**A search of crystals that contain boron for a chosen density**

A density of 11.04 g/cm³, within 0.20 g/cm³, is sought among 15 crystals that contain boron. The density of each candidate is obtained separately from a PBEsol calculation in Quantum ESPRESSO 7.5.

For each candidate, the table gives the mean atomic mass, which is known in advance.

```
candidate        mean atomic mass (u)
HfAlB4 (Pmmm)                   41.45
Zr6SiSnB (P-6)                  78.33
InB3P4 (P-43m)                  33.89
ScBN2 (P-4m2)                   20.95
VZn2BO6 (R3)                    28.85
B6SbN5 (Cm)                     21.39
Co2MoB4 (Immm)                  36.72
MnCoB2 (Pmn2_1)                 33.87
AlB2P3 (P3m1)                   23.59
B12SbP (R3m)                    20.18
B3PN2 (Imm2)                    15.24
ScBN2 (Amm2)                    20.95
MnBO3 (R-3)                     22.75
GaBAs2 (R3m)                    57.59
VWB2 (Amm2)                     64.10
```

Earlier results for crystals that contain boron point to a tendency for the density to be higher when the mean atomic mass is higher, and the search makes use of this. The calculation for HfAlB4, the first candidate, yields a density of 7.55 g/cm³. The value is too low, which points to a higher mean atomic mass. The next choice, VWB2 at 64.10 u, yields 11.13 g/cm³. The result lies within the allowed deviation from the target, and this crystal ends the search.